Which of 9 crystals of space group P3m1 that contain phosphorus has a maximum zone-centre phonon frequency without LO shift of 273.64 cm⁻¹, within 20.00 cm⁻¹? To answer this, the maximum zone-centre phonon frequency without LO shift is calculated for one candidate at a time with PET-OMat-S in UPET.

Earlier calculations provide the mean nearest-neighbour distance of every candidate, as listed in the following table.

```
candidate    mean nearest-neighbour distance (Å)
AlGa5SbP5                                   2.41
LiPSO                                       2.27
In4Sb3P                                     2.76
Ga8P3N5                                     2.07
Al2In4Sb3P3                                 2.60
CoNiPBr                                     2.24
Al8P3N5                                     2.02
In8P3N5                                     2.29
Al4InPN6                                    1.90
```

The choice is guided by earlier results for crystals of space group P3m1 that contain phosphorus: within that group, those with a larger mean nearest-neighbour distance mostly show a lower maximum zone-centre phonon frequency without LO shift. The search starts with Al4InPN6, which gives 783.40 cm⁻¹. This is too high, so the next candidate has a larger mean nearest-neighbour distance: In4Sb3P, with 2.76 Å. It gives 275.01 cm⁻¹. This crystal matches the target within the tolerance and is the one sought.